This report tracks a search for the share of Ga replaced by In that brings the lattice parameter a of GaAlSb2 (P-4m2) to 6.35 Å within 0.01 Å, using PET-OMat-S+D3(BJ) in UPET. Only the settings 0, 33.3, 66.7 and 100 % are available for runs.

The first run, at 66.7 %, gives 6.28 Å.

This falls short of the target. To learn the direction, we run at 100 % and get 6.35 Å. This is close enough to the target, and the search ends after two runs.